## Search among point defects in crystals that contain selenium for a target change in volume per atom

From 13 point defects in crystals that contain selenium, a crystal with a change in volume per atom of -1.13 %, within 0.20 %, is to be found. Candidates are calculated singly with MACE-MPA-0 in MACE 0.3.16.

The table below lists the distance to the site's neighbours of every candidate, as obtained in earlier calculations.

\begin{tabular}{lrrr}
\hline
candidate & crystal structure & defect & mean distance to neighbours (Å) \\
\hline
PtSnSe & P2\_13 & As-doped, cell of 24 atoms & 2.545 \\
Cu3SbSe4 & I-42m & Si-doped, cell of 32 atoms & 2.354 \\
Cu2ZnSnSe4 & I-42m & Hf-doped, cell of 40 atoms & 2.556 \\
GaCuHg2Se4 & I-42m & Cd-doped, cell of 32 atoms & 2.683 \\
Zn2Cd2SeS3 & P3m1 & 8.33\% P & 2.430 \\
Cu2GeSe3 & Imm2 & S-doped, cell of 30 atoms & 2.278 \\
ZnAlInSe4 & I-4 & Cl-doped, cell of 35 atoms & 2.770 \\
ZnAg2GeSe4 & I-4 & B-doped, cell of 40 atoms & 2.107 \\
SrLi4Se2Br2 & P4/mmm & Te-doped, cell of 36 atoms & 2.661 \\
AlAgSeS & R3m & 14.3\% Zn, +3\% biaxial strain in the (0001) plane & 2.262 \\
AgSnSe2 & R-3m & 25\% Pb & 2.984 \\
Sn4Se3S5 & R3m & Bi-doped, cell of 24 atoms & 2.905 \\
BeCd2HgSe4 & Pmm2 & P-doped, cell of 32 atoms & 2.381 \\
\hline
\end{tabular}

Earlier results for point defects in crystals that contain selenium show that those with a larger distance to the site's neighbours mostly have a larger change in volume per atom. This is used to guide the choice of candidates. First, AgSnSe2 with 25% Pb is calculated. Its change in volume per atom is 1.10 %. Too high. A smaller distance to the site's neighbours is chosen next, that of Te-doped SrLi4Se2Br2 (2.661 Å), which yields 1.38 %. Contrary to the rule of thumb, Te-doped SrLi4Se2Br2 lies further from the target, which shows that the distance to the site's neighbours alone does not decide. The search goes on. Since the value is too high, S-doped Cu2GeSe3 is calculated next for its smaller distance to the site's neighbours of 2.278 Å. The result is -1.16 %. This crystal is therefore the one that was sought, and the search ends.